# Selection of crystals of space group P-6 by degree of spin polarisation near the Fermi level

The aim is to identify, among 8 crystals of space group P-6, a crystal with a degree of spin polarisation near the Fermi level within 2.0 % of 32.5 %. The degree of spin polarisation near the Fermi level is obtained with PBEsol in VASP for a single candidate at a time. Before these calculations, the structures were relaxed with a different method, PBE.

As a guide, the table below gives the mean atomic mass, which is known for every candidate:

```
candidate    mean atomic mass (u)
Mn3Pt3SbP2                    104
Mn3Ni3GeP2                     53
Mn3Ni3SbP2                     58
Ti3Co3SiGe2                    55
Mn3Ni3BiP2                     68
Ba2CuS3                        72
Ba2CuSe3                       96
Mn3Ni3AsP2                     53
```

Within crystals of space group P-6, earlier calculations show that a lower degree of spin polarisation near the Fermi level mostly accompanies a higher mean atomic mass. Candidates are chosen with this in mind.

Mn3Ni3SbP2 is calculated first and gives 42.3 %. As the result exceeds the target, the next candidate should have a higher mean atomic mass. Ba2CuS3, with 72 u, gives 33.8 %. This value agrees with the target of 32.5 % within the tolerance, so this crystal is the one sought.